At which share of Te replaced by Se does the lattice parameter c of TeO3 (Pnma) reach 4.8665 Å, within 0.0100 Å? MACE-MPA-0+D3(BJ) calculations in MACE are used to find out. Only 0, 25, 50, 75 and 100 % can be used as settings for the runs.

The search begins at 0 %, with a result of 5.0444 Å.

Since the first run, at the extreme setting, came out too high, the search can only move in one direction. 50 % comes next and gives 4.9102 Å.

A straight line through the last two runs reaches the target at about 66 %. The nearest available setting is 75 %, which gives 4.8631 Å.

This meets the target within the tolerance, which ends the search.

Below is a list of all runs, from first to last.

| share replaced (%) | c (Å) |
|---|---|
| 0 | 5.0444 |
| 50 | 4.9102 |
| 75 | 4.8631 |